Which of the crystals that contain nitrogen has the wanted band gap

The question is which of the 9 crystals that contain nitrogen reaches a band gap of 5.3 eV within 0.1 eV. Each candidate gets its own calculation with PBE0 in the unnamed plane-wave code. The geometries come from an earlier relaxation with PBE. The mean atomic mass of each candidate is already known:

| candidate | mean atomic mass (u) |
|---|---|
| Sc2Ga2InN5 (Cm) | 41 |
| ZrGeN2 (R-3m) | 48 |
| AlN (zinc blende) | 20 |
| Sc2Al3BN6 (Cm) | 22 |
| InAlN2 (R3m) | 42 |
| ScN (rock salt) | 29 |
| Sc3InN4 (C2/m) | 38 |
| YSc3AlGaN6 (C2) | 34 |
| ScInN2 (R-3m) | 47 |

Earlier results for crystals that contain nitrogen show that a higher mean atomic mass mostly goes with a smaller band gap. This guides the choice among the candidates.

The first candidate is ZrGeN2. Its band gap comes out at 1.2 eV. The value is too low. So the next pick is Sc2Al3BN6, whose mean atomic mass is lower, at 22 u. It gives 4.6 eV. That is too low. The next candidate has a lower mean atomic mass. It is AlN, at 20 u, and it gives 5.3 eV. This is the crystal that was sought. The search ends.